**Solution: a crystal among crystals that contain arsenic with a set minimum direct gap**

The task is to find, among 14 crystals that contain arsenic, one whose minimum direct gap is 5.78 eV to within 0.20 eV. Each candidate is calculated separately with SCAN in GPAW. These calculations use structures that had already been relaxed with PBE.

For all candidates, the mean atomic mass is known in advance:

```
candidate,structure,mean atomic mass (u)
NaAsF6,R-3,26.49
Al2Ga3InAs6,Cm,68.96
AlGa2As3,Imm2,65.20
GaAlAs2,P-4m2,61.64
LiAsF6,R-3,24.48
Al6As5P,P31m,47.29
Ga2AsP,C2/m,61.34
Ga2AsP,R3m,61.34
Al3GaAs3P,Cm,50.80
Al3Ga3AsP5,P1,43.33
AlGa2SbAs2,Imm2,73.01
Ga3As2P,I-4m2,65.00
Ga4InAs5,Imm2,76.83
AlGa2As3,P3m1,65.20
```

Among crystals that contain arsenic, a higher mean atomic mass mostly goes with a smaller minimum direct gap, according to earlier results. We use this to choose the next candidate.

We begin with Al6As5P. Its minimum direct gap comes out as 2.22 eV. To bring the value up, we pick a crystal whose mean atomic mass is lower: LiAsF6, at 24.48 u. The result is 5.74 eV. No further crystals need to be checked, since this one is within the tolerance of the target.